This part of the data set records a search for the compressive stress along z that brings the band gap of CdSiP2 (chalcopyrite) to 1.54 eV, to within 0.01 eV, using calculations with PBE in the unnamed code. Because runs are possible only at -2, -1, 0 and 0.5 GPa, any setting outside this list lies beyond what the data set can address.

The initial run is made at 0 GPa and gives 1.42 eV. The value is below the target. Since one run alone does not tell in which direction to go, a second one follows at −2 GPa, giving 1.66 eV. From a straight line through the previous two points, the target should lie at about −1.00 GPa. The run at −1 GPa, the closest setting available, returns 1.54 eV. The result falls within the tolerance around the target 1.54 eV, which ended the search after three runs.